### Screening crystals of space group Fm-3m that contain fluorine for a target elastic constant C12

We search 12 crystals of space group Fm-3m that contain fluorine for one with an elastic constant C12 of 18.61 GPa. A deviation of up to 1.00 GPa is accepted. Each candidate is calculated in turn with SevenNet-l3i5 in SevenNet. The table below gives the volume per atom for each candidate. These values come from earlier calculations.

\begin{tabular}{lr}
\hline
candidate & volume per atom (Å³) \\
\hline
Na6Se2ClO8F & 16.07 \\
RbKMg2F6 & 13.71 \\
HfTaF6 & 18.20 \\
Rb2NaCrF6 & 15.78 \\
Na6Te2ClO8F & 17.81 \\
HfZnF6 & 16.67 \\
RbKCd2F6 & 18.05 \\
Rb2KCrF6 & 18.24 \\
HfCrF6 & 17.60 \\
Rb2CrAgF6 & 17.15 \\
RbKCa2F6 & 18.23 \\
Tl3RuF6 & 20.34 \\
\hline
\end{tabular}

Among crystals of space group Fm-3m that contain fluorine, a larger volume per atom mostly goes with a lower elastic constant C12. Earlier results show this. We use it to choose the next candidate.

1. The first crystal tried is Rb2KCrF6. The result is 14.35 GPa.
2. The value is too low. We therefore choose a crystal with a smaller volume per atom. That crystal is RbKCd2F6, with 18.05 Å³. It gives 30.80 GPa.
3. This result is too high. A crystal with a larger volume per atom is tried next. That is RbKCa2F6, with a volume per atom of 18.23 Å³. It gives 18.67 GPa.

The value meets the target of 18.61 GPa. The search ends with this crystal.